Which pressure gives TiNi2Sn (Heusler) a lattice parameter a of 5.955 Å, within 0.004 Å? To find out, we calculate the lattice parameter a with PBEsol in GPAW at several settings. The choice is restricted to 0, 2, 4, 6 and 8 GPa, since these are the only settings at which a run can be made.

The first run, at 0 GPa, gives 6.036 Å.

So far the value is too high. Physics gives a clear hint here: pressure usually shortens the lattice parameters. Following that hint, we move to 4 GPa and obtain 5.993 Å.

By a straight-line estimate from the two latest runs, we need about 7.5 GPa. The closest setting is 8 GPa, which gives 5.953 Å.

This meets the tolerance, and no further runs are needed.